For TiMoSi2 (Pmm2), find the biaxial strain in the (001) plane that gives a Fermi velocity of 5.76 ×10⁵ m/s, to within 0.02 ×10⁵ m/s. You compute each setting with r2SCAN in VASP. For this task, you pick your runs from -1.5, -0.75, 0, +0.75 and +1.5 % and from nothing else.

The first run, at 0 %, gives 5.64 ×10⁵ m/s. Too low, and with only one point you cannot tell the direction. The next run, at +1.5 %, gives 5.87 ×10⁵ m/s. A straight line through the last two runs reaches the target at about +0.78 %. The nearest available setting is +0.75 %, which gives 5.77 ×10⁵ m/s. The value is within the tolerance, and the search ends after three runs.

For reference, the table below repeats each run from this section in the order in which it was performed.

```
strain (%),mean Fermi velocity (×10⁵ m/s)
0,5.64
1.5,5.87
0.75,5.77
```